Our aim was to tune the biaxial strain in the (0001) plane until the density of LiNbO3 (R-3c) came within 0.02 g/cm³ of 4.41 g/cm³. All runs were done in CP2K with rev-vdW-DF2. Only the settings -3, -1.5, 0, +1.5 and +3 % were possible for the runs.

We started at -1.5 % and got 4.59 g/cm³. So far the value is too high. We know that stretching a crystal usually lowers its density, so the next step was +1.5 %, which gave 4.42 g/cm³. We stopped here, since this result is within the tolerance. In total the search took two runs.